Share of Si replaced by Ge as a means of fixing the band gap of Si5SnC6 (Cm)

The question is at which share of Si replaced by Ge the band gap of Si5SnC6 (Cm) comes to 1.44 eV to within 0.02 eV. It is answered by calculations with r2SCAN in VASP. No setting other than 0, 20, 60, 80 and 100 % can be used in the runs.

The first run is made at 80 % and gives 1.54 eV.

Above target, direction unknown. Second run at 60 %: 1.45 eV.

This is within the tolerance, and the search ends.